Matching a wanted ionisation energy within films with (11-20) faces

The task is to find, among 11 films with (11-20) faces, one with an ionisation energy of 6.4 eV (within 0.1 eV). Candidates are calculated one by one using PBE in CP2K 2026.2.

We have the band gap for all candidates from earlier calculations. They are listed here.

| candidate | crystal structure | film | band gap (eV) |
|---|---|---|---|
| In2PN(11-20) | P3m1 | 5.8 Å | 0.5 |
| SiSnC2(11-20) | P6_3mc | 8.4 Å | 0.3 |
| ScAlO3(11-20) | R-3 | 10.2 Å | 3.5 |
| Ca3Se2S(11-20) | P-6m2 | 6.1 Å | 1.8 |
| Si2GeSn(11-20) | P3m1 | 4.1 Å, H-capped | 2.8 |
| MgScGaO4(11-20) | R3m | 5.0 Å | 3.0 |
| Al2AsP(11-20) | R3m | 9.9 Å | 0.9 |
| Al4AsP3(11-20) | R3m | 7.9 Å | 1.4 |
| MgCdSeS(11-20) | R3m | 8.4 Å | 2.2 |
| SiGe2Sn3(11-20) | P3m1 | 4.3 Å, H-capped | 1.6 |
| RbTlSnF6(11-20) | P3m1 | 9.3 Å | 4.8 |

For films with (11-20) faces, the band gap and the ionisation energy have mostly risen together in earlier results. So we pick candidates with that in mind.

First up is Al2AsP(11-20), with an ionisation energy of 5.5 eV. The result is too low. We move to MgCdSeS(11-20), whose band gap is larger at 2.2 eV, and get 6.2 eV. By a linear estimate, the target needs a band gap of about 2.6 eV. Among the remaining crystals, Si2GeSn(11-20) is closest at 2.8 eV. Its result is 5.5 eV. The rule of thumb fails for Si2GeSn(11-20), whose result moved away from the target. The band gap is clearly not the whole story. Since the result is too low, we turn to RbTlSnF6(11-20), which has a larger band gap (4.8 eV). It gives 7.9 eV. The linear estimate is a band gap of about 3.5 eV. ScAlO3(11-20), whose band gap is 3.5 eV, comes nearest and gives 6.4 eV. That matches 6.4 eV within the tolerance, so this is our crystal.